The search covers 12 crystals that contain tin and looks for a band gap of 3.586 eV ± 0.200 eV. Each candidate gets its own r2SCAN calculation in the unnamed plane-wave code.

From earlier calculations, the candidates have the following mean nearest-neighbour distances:

| candidate | mean nearest-neighbour distance (Å) |
|---|---|
| V6SnSb (Pm-3) | 2.51 |
| Ti12TlSnPb2 (P-6m2) | 2.91 |
| TiNi4SnO8 (F-43m) | 1.94 |
| Hf2GeSnO8 (I-4m2) | 1.88 |
| ZnSi2SnO7 (C2) | 1.70 |
| Na9Sn4 (Cmcm) | 3.12 |
| KLaSn2O6 (Fm-3m) | 2.19 |
| HfSi2SnO8 (Imm2) | 1.80 |
| AuPdSn8 (C222) | 2.81 |
| InSn3 (I4/mmm) | 3.31 |
| LiGaSnS4 (I-4) | 2.32 |
| Ba2TiSnO6 (Pmm2) | 2.14 |

Earlier results on crystals that contain tin guide the selection. Where the mean nearest-neighbour distance is larger, the band gap is mostly smaller.

The first candidate is KLaSn2O6, with a band gap of 2.295 eV. The result falls short of the target. We move to a smaller mean nearest-neighbour distance and pick ZnSi2SnO7 (1.70 Å), which gives 3.892 eV. The last two results, joined by a straight line, call for a mean nearest-neighbour distance near 1.79 Å. Among the candidates left, HfSi2SnO8 at 1.80 Å comes nearest and gives 3.721 eV. That is within the tolerance, so this crystal is the one sought. The search stops here.